To find a crystal among 10 crystals that contain calcium with a mean nearest-neighbour distance of 2.90 Å (within 0.03 Å), I calculated candidates one at a time using PBEsol in VASP.

The table lists the known mean atomic mass for each candidate.

| candidate | mean atomic mass (u) |
|---|---|
| Ca6GeSnO2 (P4/mmm) | 46.4 |
| Ba3CaNb2O9 (P-3m1) | 52.1 |
| Ca2HfSe4 (I4/mmm) | 82.1 |
| Ca4TeSe3 (Cm) | 65.6 |
| Ca2AsF (P-3m1) | 43.5 |
| BaCaPI (Pmm2) | 83.8 |
| CaMn2Se4 (spinel) | 66.5 |
| Ca3Cu8 (Im-3m) | 57.1 |
| BaCaBi (I4/mmm) | 128.8 |
| CaZrTiPbO6 (P4mm) | 48.2 |

Among crystals that contain calcium, a higher mean atomic mass mostly goes with a larger mean nearest-neighbour distance, at least in earlier results. That is a useful guide here. For CaZrTiPbO6, the first candidate, the calculation gives 2.05 Å. Too low. Moving to a higher mean atomic mass, the next candidate is BaCaBi at 128.8 u, giving 3.26 Å. Too high. Moving to a lower mean atomic mass, the next candidate is BaCaPI at 83.8 u, giving 2.90 Å. With that, the search is over, since this crystal meets the target within tolerance.